With LDA in Quantum ESPRESSO, the Fermi velocity of 10 crystals of the CdI2 type is calculated in turn to find one within 0.10 ×10⁵ m/s of 3.01 ×10⁵ m/s.

For all candidates the mean atomic mass is known beforehand:

```
candidate  mean atomic mass (u)
CoTe2                       105
HfTe2                       145
VTe2                        102
WS2                          83
Ti2Se                        58
IrSe2                       117
RuSe2                        86
IrS2                         85
TaSe2                       113
TiTe2                       101
```

The choice is guided by earlier results for crystals of the CdI2 type: where the mean atomic mass is higher, the Fermi velocity is mostly higher as well.

The first result, for IrSe2, is 4.66 ×10⁵ m/s. This is above the target. A candidate with a lower mean atomic mass should help, and RuSe2 has one, at 86 u. Its result is 3.07 ×10⁵ m/s. This is the crystal that was looked for, and the search ends.